**Finding a crystal with a given band gap among crystals that contain lithium**

The search covers 9 crystals that contain lithium. Sought: a band gap of 2.2 eV within 0.1 eV, calculated with PBEsol+U in SIESTA 5.4.2, one candidate per run. Earlier calculations give the following volume per atom for the candidates.

| candidate | structure | volume per atom (Å³) |
|---|---|---|
| Li2MnO2 | P-3m1 | 9.35 |
| Li6CoO4 | P4_2/nmc | 9.11 |
| Li6HgO4 | P4_2/nmc | 10.20 |
| LiLaV2O7 | I-4m2 | 11.72 |
| Li6CdO4 | P4_2/nmc | 10.01 |
| Li6ZnO4 | P4_2/nmc | 9.07 |
| Li2HfMoO6 | R-3 | 10.72 |
| Li2MoSnO6 | R-3 | 10.70 |
| Li2TiMoO6 | R-3 | 10.09 |

Guide for the search: in crystals that contain lithium, earlier results pair a larger volume per atom mostly with a smaller band gap. The first candidate, Li2HfMoO6, gives 2.0 eV. Since the value is below the target, Li2MoSnO6 follows, with its smaller volume per atom of 10.70 Å³. It gives 2.1 eV. This crystal is the one sought. Search complete.